For Nb3AlAgMo3 (Pmm2), I searched for the strain along [010] under uniaxial stress that gives a volume per atom of 16.71 Å³, within 0.02 Å³. The runs used r2SCAN in VASP 6.6.1. At the moment the only settings I can compute are -1.2, 0, +1.2 and +2.4 %.

I started at 0 %. That gives 16.51 Å³. Right now the value is too low. Since stretching a crystal usually gives it more volume, I moved to +2.4 %. The value there is 16.71 Å³. That is within the tolerance, so the search stops here.